For 14 crystals of space group Immm, the question is which one has a density of states near the Fermi level of 0.15 states/eV per atom, give or take 0.01 states/eV per atom. The density of states near the Fermi level of each candidate is calculated in turn with PBE in CP2K. For each candidate, the mean nearest-neighbour distance is already known from earlier calculations:

| candidate | mean nearest-neighbour distance (Å) |
|---|---|
| NbPS | 2.4825 |
| HfTi2N3 | 2.1518 |
| Hf2Nb2WN5 | 2.2097 |
| Zr2ZnNiGe2 | 2.6465 |
| Cd2CuO3 | 2.0663 |
| NbPt2 | 2.8229 |
| Zr2Ti3N5 | 2.1602 |
| BiSbSe3 | 2.9194 |
| ZrNiGe2 | 2.4826 |
| NiRu2Si6 | 2.3532 |
| Ta2VC3 | 2.1694 |
| FeW2B2 | 2.1002 |
| Hf2Nb2SiN5 | 2.1312 |
| Co2PdSi6 | 2.3449 |

Among crystals of space group Immm, a larger mean nearest-neighbour distance has mostly gone with a higher density of states near the Fermi level in earlier results, and the search uses this as a guide. For Co2PdSi6, the first candidate, the result is 0.29 states/eV per atom. Too high. The search turns to Cd2CuO3, whose mean nearest-neighbour distance of 2.0663 Å is smaller, and finds 0.15 states/eV per atom. Here the search is complete. This is the crystal that matches 0.15 states/eV per atom.